The aim is to identify one of 13 crystals that contain fluorine with a minimum direct gap of 9.138 eV, accurate to 0.200 eV, and PBE+D3(BJ) calculations in GPAW are carried out candidate by candidate. The crystal structures used here had previously been relaxed with PBEsol.

Listed below is the known mean atomic mass of each candidate crystal.

| candidate | structure | mean atomic mass (u) |
|---|---|---|
| KBe2BO3F2 | R32 | 17.1 |
| LiF | rock salt | 13.0 |
| K2SiF6 | Fm-3m | 24.5 |
| LiBe2BO3F2 | R32 | 13.5 |
| BaCa2F6 | P-3m1 | 36.8 |
| CaLiAlF6 | P-31c | 20.9 |
| Ca2NF | P-3m1 | 28.3 |
| MgZnAsF | P3m1 | 45.9 |
| Cs2AgSbF6 | Fm-3m | 60.9 |
| LiAgSb2F12 | R-3m | 36.6 |
| AlF3 | R-3c | 21.0 |
| K2BiSbF12 | Cmmm | 39.8 |
| KF | rock salt | 29.0 |

Since earlier results for crystals that contain fluorine show that those with a higher mean atomic mass mostly have a smaller minimum direct gap, the mean atomic mass of each candidate offered a guide to where its minimum direct gap would lie.

The first candidate is LiAgSb2F12, whose minimum direct gap comes out as 1.845 eV. Because the last value is too low, LiF is chosen next for its lower mean atomic mass of 13.0 u, yielding 9.235 eV. This value matches the target of 9.138 eV within the tolerance, so this crystal is the one sought.